## Which of the crystals that contain hydrogen had the band gap we wanted

The question was which of 12 crystals that contain hydrogen had a band gap of 3.3 eV, within 0.2 eV. We calculated the band gap one candidate at a time, with PBE+D3(BJ) in VASP 6.6.1. The mean atomic mass of every candidate was already known and was listed as follows.

| candidate | structure | mean atomic mass (u) |
|---|---|---|
| InH3O3 | P2_1/c | 23.7 |
| MgH2O2 | P-3m1 | 11.7 |
| LiH2N | Fddd | 5.7 |
| LiH2N | Pccn | 5.7 |
| MnSnH3 | Cmcm | 35.3 |
| LiGaH4O4 | P2/m | 14.5 |
| NiSnH3 | Cmcm | 36.1 |
| AuBiH2F2 | R3m | 74.3 |
| InAuH4 | Cmmm | 52.6 |
| CdH2O2 | Cm | 29.3 |
| CaInH2N | P-6m2 | 34.2 |
| LiH3CO3 | Pna2_1 | 8.7 |

Earlier work on crystals that contain hydrogen had shown that a higher mean atomic mass mostly meant a smaller band gap, so we chose accordingly. We started with LiH2N (Fddd), which gave 3.6 eV. The value was too high. Next came LiH3CO3, a crystal with a higher mean atomic mass (8.7 u), and it gave 5.2 eV. LiH3CO3 broke the rule of thumb and moved away from the target, so more than mean atomic mass was at play. The search went on. Since the result was above the target, we moved to a higher mean atomic mass and took CaInH2N (34.2 u), which gave 0.5 eV. From the last two results, a straight line gave about 19.0 u as the mean atomic mass to aim for. Among the remaining crystals LiGaH4O4 was closest, at 14.5 u, and it gave 3.3 eV. That result met the target, and we were done after four runs.